### Adjustment of the surface energy of HfWN2 (P-6m2) by variation of thickness of a film with (11-20) faces

The target is a surface energy of 2.647 J/m² ± 0.008 J/m² for HfWN2 (P-6m2). The thickness of a film with (11-20) faces is varied, and each setting is evaluated with r2SCAN in the unnamed code. Only the settings 4.4, 5.8, 7.3 and 8.7 Å can be used for the runs.

The first setting tested was 5.8 Å, giving 2.683 J/m². Being above the target, this value calls for a second run to show which way to go. At 8.7 Å, 2.647 J/m² was obtained. The required value of 2.647 J/m² is reproduced within the tolerance. No further settings were tried.